**Search over pressure for a target density of GeSnTeS (P4/mmm)**

The aim was to find the pressure at which the density of GeSnTeS (P4/mmm) reached 5.918 g/cm³, within 0.030 g/cm³. Each run was an r2SCAN calculation in VASP 6.6.1. The calculations could be set up only at the following settings: 0, 2, 4 and 8 GPa.

The starting point was 0 GPa, where the value came out as 5.535 g/cm³.

The last value was too low. The next setting, 4 GPa, was taken from the side indicated by the fact that pressure raises the density, and the run gave 5.913 g/cm³.

Since this lay within the tolerance, the search was complete.